This search determined the share of Pb replaced by Si at which the mean nearest-neighbour distance of Mg2Pb (antifluorite) equalled 2.81 Å within 0.01 Å, using LDA in CP2K. Only the settings 0, 25, 50, 75 and 100 % were open to calculation.

Starting at 75 %, the calculation returned 2.77 Å.
Because the value was too low and the direction of change was not yet known, 50 % was tried next, with a result of 2.80 Å.
This met the tolerance, and the search stopped after two runs.